### Search over biaxial strain in the (10-10) plane for a chosen strain normal to the plane of IrRu (WC type)

For IrRu (WC type), the biaxial strain in the (10-10) plane giving a strain normal to the plane of -0.3 %, to within 0.1 %, was sought through a series of calculations with PET-OMat-S in UPET 0.3.1. The available settings were limited to -1, -0.5, +0.5 and +1 %, and no runs were made at other values.

The search began at +1 %, where the calculation gave -0.7 %.

+0.5 % was tried next and gave -0.4 %. It had been chosen because the value was too low and because a crystal that is stretched in a plane usually gets thinner across it. The result lay within the tolerance around the target of -0.3 %, so no further run was made.